We looked for the pressure at which the Fermi velocity of Sc (hcp) comes to 2.544 ×10⁵ m/s, allowing a tolerance of 0.009 ×10⁵ m/s. Each run used r2SCAN in the unnamed code. Calculations are available only at the following settings: 0, 1.5, 3 and 4.5 GPa.

The first run, at 0 GPa, gives 2.358 ×10⁵ m/s. The first run sat at one end of the available settings and its value came out too low. That leaves only the settings on one side, so the next run uses 1.5 GPa, which gives 2.422 ×10⁵ m/s. A straight line through the last two runs reaches the target at about 4.4 GPa. The nearest available setting is 4.5 GPa, which gives 2.548 ×10⁵ m/s. The run at 4.5 GPa gives 2.548 ×10⁵ m/s, which lies within tolerance of the target, so the search stops after three runs.

The following table gathers the runs described above, listed in the sequence in which they were made.

```
pressure (GPa)	mean Fermi velocity (×10⁵ m/s)
0	2.358
1.5	2.422
4.5	2.548
```